**Data on Al (fcc): pressure and the resulting mean nearest-neighbour distance**

This section records a search for the pressure that brings the mean nearest-neighbour distance of Al (fcc) to 2.8098 Å, with a tolerance of 0.0050 Å. All runs use PBEsol in VASP. Calculations are available only at the following settings: 0, 3, 6 and 12 GPa.

At 0 GPa, the first run yields 2.8388 Å.

The next run uses 6 GPa and gives 2.7801 Å. This choice follows from the value so far being too high, since pressure usually brings the atoms closer together.

The last two runs, joined by a straight line, point to about 3.0 GPa. The nearest setting that can be used is 3 GPa, giving 2.8072 Å.

The result agrees with the target of 2.8098 Å within the tolerance, so the search stops here.

For reference, the runs described above are tabulated here in the order in which they were performed.

```json
[
  {"pressure (GPa)": 0, "mean nearest-neighbour distance (Å)": 2.8388},
  {"pressure (GPa)": 6, "mean nearest-neighbour distance (Å)": 2.7801},
  {"pressure (GPa)": 3, "mean nearest-neighbour distance (Å)": 2.8072}
]
```